For C (P6_3/mmc), the question is which biaxial strain in the (0001) plane yields a mean nearest-neighbour distance of 1.432 Å, within 0.001 Å. The answer is sought through LDA calculations performed with CP2K. Calculations are available only at the following settings: 0, +0.5, +1 and +1.5 %.

The search begins at 0 %, which gives 1.412 Å. At this stage the result is too low. It is known that stretching a crystal usually moves its atoms apart. The search therefore moves to +0.5 %, where the value is 1.419 Å. From the last two runs, a linear estimate puts the target at approximately +1.43 %. The nearest setting that can be used is +1.5 %, which gives 1.433 Å. This meets the target within the tolerance. The search concludes after three runs.